Dependence of the electron affinity of Hg2TeSe (R3m) on the thickness of a film with (11-20) faces

This section describes how I searched for the thickness of a film with (11-20) faces at which the electron affinity of Hg2TeSe (R3m) equals 4.621 eV within 0.040 eV, with calculations at the HSEsol level in VASP 6.6.1. The crystal structures had been relaxed with PBEsol before these calculations. Only 4.5, 6.7, 9 and 11.2 Å can be used as settings.

I started at 9 Å, which gives 4.405 eV. This is below the target, and a single run does not show which way to go, so I made a second run at 11.2 Å. It gives 4.648 eV. This is within the tolerance of the target, so I stopped the search here.